Question: at which share of Ga replaced by In does the density of Ga2SbAs (P3m1) reach 5.244 g/cm³, within 0.008 g/cm³? Calculations with PBE in VASP 6.6.1 answer it. Runs are available only at 0, 25, 50, 75 and 100 %.

At 50 %, the first run gives 5.267 g/cm³. The result is too high. One point does not give a direction. So the next run is at 75 %, giving 5.335 g/cm³.

The last step moved away from the target. A run on the other side, at 0 %, gives 5.194 g/cm³. By a straight line through the last two results, the target lies near 27 %. So the next run is at 25 %. It gives 5.241 g/cm³. This is within the tolerance. The search ends.